### Search over pressure for a target band gap in CSO (R3m)

For CSO (R3m), runs with HSE06+D3 in VASP search for the pressure that brings the band gap to 5.952 eV, within 0.030 eV. Runs are possible only at 0, 1, 2 and 3 GPa.

With 0 GPa as the starting point, the value is 6.185 eV. Starting from an extreme setting gave a value that was too high. That leaves settings on one side only, and 1 GPa comes next, with a result of 5.947 eV. After two runs, 1 GPa gives 5.947 eV, which meets the target of 5.952 eV. By interpolation, the setting for exactly 5.952 eV is roughly 0.98 GPa.